Which of the crystals that contain beryllium has the minimum direct gap we want

To find, among 12 crystals that contain beryllium, the one with a minimum direct gap of 7.5 eV, within 0.2 eV, I calculated the candidates one by one using LDA (VWN) in FLEUR. The geometries come from an earlier relaxation with PBEsol, not from these calculations. Below is a table of the candidates with their mean atomic mass, known in advance.

| candidate | structure | mean atomic mass (u) |
|---|---|---|
| MgBeSe2 | R-3m | 47.81 |
| Be2HgS3 | P3m1 | 52.47 |
| BeSe | wurtzite | 43.99 |
| BeSnAs2 | I-42d | 69.39 |
| BeCd3Se2S2 | Cmm2 | 71.04 |
| BeO | wurtzite | 12.51 |
| BeTe | wurtzite | 68.31 |
| ZnBeS2 | P-4m2 | 34.63 |
| K2Be2SbAs | P-6m2 | 48.82 |
| BeS | wurtzite | 20.54 |
| BeCd2S3 | P3m1 | 55.00 |
| LiBeP | P4/nmm | 15.64 |

Among crystals that contain beryllium, a higher mean atomic mass has mostly gone with a smaller minimum direct gap in earlier results, which helped decide which candidate to try.

My first choice was MgBeSe2, and its minimum direct gap turned out to be 1.4 eV. Since the result was below the target, I moved to BeO, with a lower mean atomic mass of 12.51 u, and got 7.6 eV. This is therefore the crystal the search was meant to find, reached after two runs.